**Crystals of four elements: crystal with a given band gap**

Question: which of the 9 crystals of four elements has a band gap of 0.33 eV, within 0.05 eV? The band gap is calculated with PBEsol+D3 in SIESTA, one candidate at a time.

The volume per atom of each candidate is known from earlier calculations:

| candidate | volume per atom (Å³) |
|---|---|
| Cd5TeSe2S2 (I-4m2) | 26.7 |
| AlIn4BiP4 (Cm) | 26.3 |
| Sr2Sb2S3O2 (C2/m) | 20.9 |
| AlGaIn2Se6 (P-6m2) | 24.4 |
| GaCuTeSe (I2_12_12_1) | 24.1 |
| Al2AgAuS4 (I-4) | 20.3 |
| AlGa3In2N6 (P31m) | 12.5 |
| Zn4CdSe4S (Imm2) | 22.6 |
| AlGa3Bi2P2 (Amm2) | 25.4 |

The choice is guided by earlier results for crystals of four elements, in which those with a larger volume per atom mostly have a smaller band gap.

For AlGa3Bi2P2, the first candidate, the band gap is 0.00 eV. Below the target, so the choice moves to a smaller volume per atom. Zn4CdSe4S (22.6 Å³) gives 1.32 eV. Estimate (straight line, last two results): volume per atom of 24.7 Å³. Remaining candidate closest to it: AlGaIn2Se6, 24.4 Å³. Result: 0.00 eV. The last two results, joined by a straight line, place the target near a volume per atom of 23.9 Å³. GaCuTeSe, with 24.1 Å³, comes nearest and gives 0.31 eV. The result matches the target 0.33 eV, so this is the crystal looked for. The search stops after four runs.